Finding the biaxial strain in the (0001) plane that gives FeNi (R-3m) the wanted in-plane stress

So here's the problem: for FeNi (R-3m), what biaxial strain in the (0001) plane gives an in-plane stress of -6.592 GPa, to within 0.600 GPa? We'll work it out with PBE calculations in VASP. The set of possible runs is limited to -1.6, -0.8, +0.8 and +1.6 %.

At +1.6 %, the first calculation comes out at 5.401 GPa. The value so far is too high. We know that more stretching needs more tensile stress, so the next setting should lie on the side that corrects this. That points to -0.8 %, which gives -2.925 GPa.

A straight line through the last two results hits the target at roughly -1.86 %. The nearest setting to that is -1.6 %, which gives -6.274 GPa. That is within the tolerance, so the search ends here, after three runs.